We go through 11 crystals of space group R3m that contain nitrogen one at a time, computing the elastic constant C33 with PET-MAD-S 1.6 in UPET 0.3.1, until one lands within 10.0 GPa of 438.0 GPa.

The mean nearest-neighbour distances of the candidates come from earlier calculations and are listed below.

```
candidate  mean nearest-neighbour distance (Å)
Al4P3N                                    2.19
AlIn4N5                                   2.07
ZrTi2MoN4                                 2.15
Ti4MoC2N3                                 2.12
B5P2N3                                    1.65
TiNbN2                                    1.98
ZnSnN2                                    2.04
CdGeN2                                    1.92
B4P3N                                     1.82
In4P3N                                    2.40
Ga4P3N                                    2.20
```

Within crystals of space group R3m that contain nitrogen, earlier results show that a larger mean nearest-neighbour distance mostly means a lower elastic constant C33. The search relies on this rule for these crystals only. We start with In4P3N and get 150.9 GPa. The result lies below the target. Next is ZnSnN2, whose mean nearest-neighbour distance is smaller (2.04 Å), and it yields 254.4 GPa. We need a higher value and turn to CdGeN2, with a smaller mean nearest-neighbour distance of 1.92 Å. It returns 308.4 GPa. Since the value is too low, we try B4P3N, which has a smaller mean nearest-neighbour distance (1.82 Å). Result: 514.0 GPa. The search stops here after four runs. The results so far and the search rule put the wanted mean nearest-neighbour distance between 1.82 Å and 1.92 Å, but none of the untried candidates falls in that range. The closest result is 514.0 GPa for B4P3N.